This search concerns TaN (WC type). We want the pressure at which its mean nearest-neighbour distance is 2.193 Å, within 0.001 Å. All runs use PBEsol in the unnamed code. The available settings are 0, 3, 6 and 12 GPa. No other values can be used.

The search starts at 6 GPa, with a result of 2.204 Å.

With 12 GPa we get 2.193 Å. We chose this setting because the last value was too high and pressure usually brings the atoms closer together.

This is within the tolerance, so the search ends.